At what biaxial strain in the (0001) plane does the band gap of TaCuN2 (R-3m) reach 0.783 eV, within 0.010 eV? We answer this with r2SCAN calculations in VASP. Only -2.4, -1.2, 0, +1.2 and +2.4 % can be used as settings for the runs.

A first calculation at 0 % yields 0.752 eV.

The value is below the target. With only one point the direction is unclear, so a second run at +2.4 % was made, giving 0.841 eV.

From the last two runs, a linear estimate gives roughly +0.8 %. The run at +1.2 %, the closest available, yields 0.805 eV.

No available setting hits 0.783 eV closely enough. It sits between the values for the neighbouring settings 0 % and +1.2 %, with +1.2 % the closer at 0.805 eV. A linear estimate between the two reaches the target at about +0.7 %.

The full sequence of runs is set out below in the order in which they were made.

| strain (%) | band gap (eV) |
|---|---|
| 0 | 0.752 |
| 2.4 | 0.841 |
| 1.2 | 0.805 |